At which pressure does the Young's modulus of Ag (fcc) reach 104 GPa, within 2 GPa? Calculations with PBEsol in Quantum ESPRESSO answer this. Only the settings 0, 3, 6 and 9 GPa are available for a run, and the search stays within them.

The first run, at 9 GPa, gives 131 GPa. The search starts at the end of the available range, but the value there is too high. As a result, every remaining candidate lies on one side, and 6 GPa comes next. It yields 120 GPa. The last two runs, joined by a straight line, point to about 1.6 GPa. At 3 GPa, the nearest available setting, we find 109 GPa. Still not far enough, so the search moves further to 0 GPa, which gives 98 GPa. Neither 0 GPa nor 3 GPa reaches the target within the tolerance, although their results lie on either side of 104 GPa, and no setting exists between them. The search therefore reports 3 GPa, the closer of the two, with 109 GPa. Connecting the two results by a straight line gives about 1.6 GPa for the target.